Calculations with PBE+D3(BJ) in CP2K are used to determine the strain along [001] under uniaxial stress at which SnP (rock salt) has a volume per atom of 21.900 Å³, within 0.040 Å³. Calculations are available only at 0, +1.5, +3 and +4.5 %, so the question can be answered only for these settings.

At 0 %, the initial calculation yields 21.425 Å³. Given that stretching a crystal usually gives it more volume, and that the present value is too low, the setting +1.5 % follows. Its result is 21.656 Å³. According to a linear estimate from the last two runs, the target lies at about +3.1 %. A run at the nearest available setting, +3 %, gives 21.895 Å³. The result is close enough to the target value of 21.900 Å³, so the search ends after three runs.